At which share of Ge replaced by Si does the lattice parameter a of Ge (diamond) come to 5.752 Å, within 0.010 Å? Calculations with PBE, run in VASP 6.6.1, are used to find out. Runs can be carried out at 0, 25, 62.5, 87.5 and 100 %, and nowhere in between.

A first run at 25 % yields 5.672 Å. This lies below the target. To establish the direction, a second run is carried out at 62.5 %, which gives 5.563 Å.

This moved away from the target. A run on the other side, at 0 %, gives 5.757 Å. This lies within the tolerance, so the search ends here. An interpolation between the runs puts the point of exactly 5.752 Å at roughly 1.5 %.